## Adjusting pressure to reach a chosen elastic constant C13 in ZnS (wurtzite)

Goal: an elastic constant C13 of 80.8 GPa (within 3.0 GPa) for ZnS (wurtzite), to be reached by adjusting the pressure. All runs used PBEsol in Quantum ESPRESSO 7.5. Settings available for the runs: 0, 4, 8 and 16 GPa. Nothing in between could be run.

The first run, at 0 GPa, gave 46.9 GPa.

The first run had used a setting at one end of the range, and its result was too low. Only settings on one side were left, so 4 GPa came next. It gave 64.2 GPa.

Fitting a straight line to the last two runs gave about 7.8 GPa. The closest setting on hand, 8 GPa, was run next and gave 80.5 GPa.

That met the target within the tolerance. The search was closed after three runs.